For 11 crystals that contain magnesium, the minimum direct gap is not yet known. The crystal that reaches 2.527 eV, within 0.090 eV, is located by calculating the candidates successively with PBE in GPAW 26.7.0.

The table below gives, for each candidate, the volume per atom obtained in earlier calculations.

| candidate | structure | volume per atom (Å³) |
|---|---|---|
| MgZn2GeO4 | P-42m | 13.26 |
| MgCdTeS | P3m1 | 29.64 |
| BaSrCaMgSn2O8 | P3m1 | 15.52 |
| Mg2ZrTiO6 | Amm2 | 13.86 |
| Mg2BeSeS2 | P3m1 | 21.29 |
| MgZrAl2O6 | P4/mmm | 9.81 |
| BaMgHfTiO6 | F-43m | 13.27 |
| MgTa2O6 | P4_2/mnm | 11.74 |
| MgSnN2 | I-42d | 14.28 |
| Lu2MgSe4 | spinel | 27.35 |
| MgHfO3 | Cmce | 12.39 |

Within crystals that contain magnesium, earlier calculations show that a smaller minimum direct gap mostly accompanies a larger volume per atom. Candidates are chosen with this in mind. The first candidate is Lu2MgSe4, for which the minimum direct gap comes out as 1.423 eV. The value lies below the target. The search therefore turns to Mg2BeSeS2, whose volume per atom of 21.29 Å³ is smaller, and obtains 2.517 eV. This value agrees with the target of 2.527 eV within the tolerance, so this crystal is the one sought.